## Finding the biaxial strain in the (0001) plane at which InAlN2 (R-3m) reaches a chosen band gap

In this exercise we ask at which biaxial strain in the (0001) plane the band gap of InAlN2 (R-3m) reaches 1.99 eV, within 0.02 eV. We answer the question with PBEsol calculations in Quantum ESPRESSO. The calculations in this exercise can only be run at the following settings: -1, 0, +1 and +2 %.

At +1 %, where we start, the calculation gives 1.76 eV. Because the result is too low and a single run says nothing about the direction, we add a run at -1 %. The result is 2.00 eV. That is close enough to the target of 1.99 eV, and the search stops after two runs. Interpolated between the runs, the setting for exactly 1.99 eV comes out at around -0.92 %.